This entry searches 9 crystals of four elements for a shear modulus of 22 GPa within 3 GPa, calculating one candidate at a time by MACE-MPA-0+D3(BJ) in MACE. From earlier calculations, the candidates have the volumes per atom shown here.

```
candidate   structure  volume per atom (Å³)
TiSn2Se3S3       P3m1                 22.50
SrHgPBr          Pmm2                 30.54
InBi2SbTe6         Pm                 32.40
MgZnCdO3           Cm                 13.34
KHf2BiO6         Amm2                 14.24
ZrPtSe2S2          Pm                 21.72
AlGa2InS6          Cm                 20.07
BaSr2Hf3O9      P-3m1                 14.20
SiGeSn2O8        Pmmm                 10.49
```

For crystals of four elements, earlier results show that a lower shear modulus mostly comes with a larger volume per atom. This guides my choice among the candidates.

1. A first calculation, for InBi2SbTe6, gives a shear modulus of 15 GPa.
2. That is too low, so I turn to a crystal with a smaller volume per atom: SrHgPBr, whose volume per atom is 30.54 Å³. It gives 16 GPa.
3. On a straight line through the last two results the target lies at a volume per atom of about 19.38 Å³, so I go to AlGa2InS6, which comes nearest among the rest at 20.07 Å³. It yields 31 GPa.
4. To bring the value down I take ZrPtSe2S2, whose volume per atom of 21.72 Å³ is larger. It yields 21 GPa.

The search is complete after four runs, since this is the crystal sought.